The volume per atom of crystals that contain indium: looking for a target value

The question in this section is which of 11 crystals that contain indium has a volume per atom of 29.81 Å³, to within 0.60 Å³. The volume per atom was calculated one candidate at a time with optB86b-vdW in VASP 6.6.1.

Below is a table of the candidates with their mean atomic mass, which is already known.

```
candidate,structure,mean atomic mass (u)
AlIn3As4,Cm,83.89
InTlS2,I222,95.83
AlInSbAs,P3m1,84.62
Ga2In4Sb5As,P3m1,106.87
InAgO2,R-3m,63.67
InAlSb2,R3m,96.33
In4As3N,P-43m,87.26
Ga2InAu2,P6_3/mmc,129.64
GaIn2Sb2P,P3m1,95.64
In2Ni3Pd,P-6m2,85.36
Al7In,P4/mmm,37.96
```

Previous results indicate that, for crystals that contain indium, those with a higher mean atomic mass tend to have a larger volume per atom as well. I used this to select the candidates. The first candidate is InAgO2, and its volume per atom comes out as 14.94 Å³. The result falls short of the target, so Ga2In4Sb5As was chosen for its higher mean atomic mass (106.87 u). It gives 32.33 Å³. The last two results give a linear estimate of about 100.61 u for the mean atomic mass. Among those left, InAlSb2 comes nearest at 96.33 u, and its result is 32.53 Å³. The rule of thumb does not work for InAlSb2, whose result moved away from the target. The mean atomic mass is evidently not the whole story, and the search goes on. Since the result is too high, I moved to In4As3N, whose mean atomic mass is lower at 87.26 u, and this gives 25.10 Å³. Based on a straight line through the last two results, the mean atomic mass needed is about 93.01 u. The closest remaining candidate is GaIn2Sb2P (95.64 u), giving 30.17 Å³. Since this is within the tolerance, the search ended here with the crystal that was being looked for, having needed five runs.